At which biaxial strain in its plane does the mean nearest-neighbour distance of GaSe (single layer) reach 2.4575 Å, within 0.0007 Å? I answer this with r2SCAN calculations in GPAW 26.7.0. I could only run the calculations at 0, +0.75, +1.5 and +2.25 %.

My first run is at +2.25 % and yields 2.4665 Å.

The value so far is too high. Since stretching a crystal usually moves its atoms apart, I moved to +0.75 %, which gave 2.4574 Å.

It meets the target of 2.4575 Å within the tolerance, so I made no further runs.

An interpolation between runs puts exactly 2.4575 Å at about +0.766 %.